A search among crystals of four elements for a chosen density

Among 15 crystals of four elements, I wanted to find one with a density of 5.720 g/cm³, allowing 0.200 g/cm³. Rather than calculating all of them, I computed the density with PBEsol in the unnamed plane-wave code for one candidate after another.

I list here the mean atomic mass of the candidates, a quantity already available for all of them.

```
candidate	structure	mean atomic mass (u)
Ca4Zr3HfS12	Pm	49.9
AlGaIn3Sb5	Cm	105.0
ZrTi2TaN4	P4mm	53.0
Ta4InTe4Se4	F-43m	128.1
Mg2GaAuS4	I-42m	55.4
In4As2PN	Pm	81.8
LiMn4AlSe8	F-43m	63.2
HfTiPb2O6	P2_1/c	73.7
La4Pt4BiSb3	P-43m	159.2
Ga4SbAs4N	R3m	71.4
Cs2InAgBr6	Fm-3m	96.8
MgCd2TeO6	Fm-3m	47.3
AuPdSn6Bi2	C2	143.4
Sr2CrGeO6	P-3m1	39.6
FeTeO4F	C2/c	38.1
```

Earlier results for crystals of four elements show that those with a higher mean atomic mass mostly have a higher density. I use this to guide the choice of the next candidate.

I began with Mg2GaAuS4, for which the density comes out as 4.270 g/cm³.

Since the value falls short of the target, the next candidate should have a higher mean atomic mass. I chose In4As2PN (81.8 u) and obtained 5.682 g/cm³.

That matches the target of 5.720 g/cm³, and the search among the crystals is complete.